# The effective hole mass of GaInSe2 (P3m1) as a function of strain along [11-20] under uniaxial stress: search for the target value

At which strain along [11-20] under uniaxial stress does the effective hole mass of GaInSe2 (P3m1) come to 0.180 mₑ, within 0.005 mₑ? This is answered by r2SCAN+rVV10 calculations carried out in VASP. Prior to these calculations, the structures had been relaxed with rev-vdW-DF2. Runs are restricted to -3, -1.5, 0, +1.5 and +3 %, and no other settings can be used.

At 0 %, a value of 0.232 mₑ is obtained. The value is too high. To find which way to go, a run at +3 % is made, giving 0.179 mₑ. This is within the tolerance, and the search ends. Interpolating between the runs, a value of exactly 0.180 mₑ is expected at about +2.94 %.